The pressure required for PdO2 (rutile) to have a lattice parameter c of 3.1905 Å, within a tolerance of 0.0020 Å, is found through a series of CHGNet 0.3.0 calculations in the chgnet package. Calculations are available only at the settings 0, 2, 4 and 8 GPa.

The search begins at 0 GPa, where the result is 3.2229 Å. The value obtained so far is too high. Since pressure usually shortens the lattice parameters, the next run uses 2 GPa, which gives 3.2042 Å. A linear estimate from the last two results places the target near 3.5 GPa. The closest setting available, 4 GPa, yields 3.1916 Å. This is within the tolerance, and the search ends after three runs.